### Picking one of the films with (11-20) faces by its ionisation energy

Among 11 films with (11-20) faces, which one comes to an ionisation energy of 4.985 eV, within 0.070 eV? To find out, PBEsol calculations are run in the unnamed code, one crystal at a time.

Here are the band gaps of all candidates, taken from earlier calculations.

| candidate | crystal structure | film | band gap (eV) |
|---|---|---|---|
| KClO3(11-20) | R3m | 14.3 Å | 5.16 |
| Al4SbAsP2(11-20) | R3m | 4.0 Å | 1.89 |
| Al4Sb3As(11-20) | R3m | 10.7 Å | 0.46 |
| Mg3ZnO4(11-20) | R-3m | 7.5 Å | 1.36 |
| CdSnO3(11-20) | R3c | 8.3 Å | 0.77 |
| InHgPSe(11-20) | R3m | 6.3 Å | 1.03 |
| AgBr(11-20) | wurtzite | 8.7 Å | 1.63 |
| AlInCO(11-20) | P3m1 | 3.5 Å | 1.13 |
| AlIn4As2P3(11-20) | R3m | 6.2 Å | 0.52 |
| GeSnSeS(11-20) | R3m | 6.0 Å | 0.39 |
| Al4GaSbAs4(11-20) | R3m | 8.2 Å | 0.84 |

In previous results for films with (11-20) faces, the ionisation energy is mostly higher when the band gap is larger. That trend guides which candidate to try.

First calculated: AgBr(11-20), giving 6.063 eV. The result is too high. We move to a crystal with a smaller band gap, GeSnSeS(11-20) (0.39 eV), which gives 4.470 eV. The linear estimate from the last two results is a band gap of about 0.79 eV. The closest remaining candidate is CdSnO3(11-20) (0.77 eV). It gives 6.573 eV. A linear estimate through the last two points gives a band gap of about 0.48 eV. The remaining crystal closest to that is Al4Sb3As(11-20), at 0.46 eV. It comes out at 4.947 eV. The result is within the tolerance. This is the crystal we were searching for.